For CuPt (R-3m), the aim is to find the biaxial strain in the (0001) plane at which the mean nearest-neighbour distance comes to 2.6649 Å, within 0.0007 Å, using PBE calculations in Quantum ESPRESSO 7.5. Within this work, runs are possible at 0, +1, +2 and +3 % and at no other settings.

At 0 %, the first run yields 2.6694 Å. A value that is too high at an end of the range leaves just one direction to go. So the search moves to +1 %. This run gives 2.6648 Å. With this value inside the tolerance, the search is complete after two runs.